At which strain along [001] under uniaxial stress does the transverse strain of BiClO (P4/nmm) reach 0.441 %, within 0.040 %? We answer this with LDA calculations in GPAW. Runs can be carried out only at -2, -1, +1 and +2 %, with no intermediate settings.

At +1 %, the initial calculation yields −0.182 %. −1 % is chosen next because the value is too low and a crystal that is stretched in one direction usually shrinks across it. This run gives 0.205 %.

A straight line through the last two runs reaches the target at about −2.2 %. The nearest available setting, −2 %, gives 0.427 %. This value falls inside the tolerance, which concludes the search.